**A crystal with a chosen formation energy among crystals of space group I-4**

The task is to find which of 12 crystals of space group I-4 has a formation energy of −0.6599 eV/atom, within 0.1000 eV/atom. The formation energy is calculated for one candidate at a time, with MACE-MPA-0 in MACE. Earlier calculations give the volume per atom of each candidate. The table lists them.

| candidate | volume per atom (Å³) |
|---|---|
| Ga4InSb5 | 30.976 |
| NaLaZrHfO6 | 13.714 |
| RbLaAu4O8 | 15.122 |
| Ga4InSb4P | 28.696 |
| Hf2TaAlO8 | 10.734 |
| Cd4SiSnO8 | 15.314 |
| ZnAg2SiSe4 | 24.927 |
| MnGa2S4 | 22.338 |
| YHf2TaO8 | 11.864 |
| Cu2ZnSnSe4 | 23.949 |
| SrCaTiSnO6 | 12.563 |
| AlAgSnTe4 | 34.736 |

The candidates are crystals of space group I-4. For such crystals of space group I-4, earlier results link a larger volume per atom with a higher formation energy in most cases. The choice relies on this link.

The first candidate is NaLaZrHfO6. Its formation energy comes out at −3.3507 eV/atom.

The value falls short. A larger volume per atom should help. Ga4InSb4P has 28.696 Å³ and gives −0.1791 eV/atom.

Drawn straight through the last two results, the line meets the target near 26.425 Å³ in volume per atom. ZnAg2SiSe4 comes nearest of the rest, at 24.927 Å³. The value is −0.3984 eV/atom.

The last two results define a straight line. It reaches the target at a volume per atom of roughly 20.433 Å³. MnGa2S4, at 22.338 Å³, is the nearest remaining crystal. It yields −0.6819 eV/atom.

The match is found. The search ends here, after four runs.